This search concerns 13 crystals that contain lutetium, of which one with a transverse speed of sound within 0.040 km/s of 2.743 km/s is to be found. Each candidate is evaluated separately in SevenNet with SevenNet-l3i5.

For each candidate, the mean nearest-neighbour distance has been obtained in earlier calculations. These values are listed here.

\begin{tabular}{lrr}
\hline
candidate & structure & mean nearest-neighbour distance (Å) \\
\hline
Lu4MgHgS8 & F-43m & 2.5831 \\
LuYF6 & P2/m & 2.2252 \\
Lu2Sn2O7 & C2/m & 2.0090 \\
LuTa2AlO8 & P2 & 1.9486 \\
Lu3In2P5 & C2/m & 2.7507 \\
LaLuY2O6 & Pm & 2.2756 \\
Lu3GaO6 & R-3 & 2.0785 \\
LuYAl2O6 & P2\_1/c & 1.8565 \\
LuYV2O8 & I-4 & 1.8547 \\
Lu3AlO6 & R-3 & 2.0231 \\
Lu2Pb2O7 & C2/m & 2.1054 \\
LuAlIn2O6 & R3 & 2.0206 \\
LuTaO4 & Cmc2\_1 & 2.0061 \\
\hline
\end{tabular}

Among crystals that contain lutetium, a larger mean nearest-neighbour distance has mostly been found together with a lower transverse speed of sound in earlier results, and the search is guided accordingly.

Lu3AlO6 was calculated first and yielded 2.956 km/s.

Since the value was above the target, Lu3GaO6 was tried next, with a larger mean nearest-neighbour distance of 2.0785 Å. The result was 2.758 km/s.

The value falls within the tolerance, so the search was stopped at this crystal.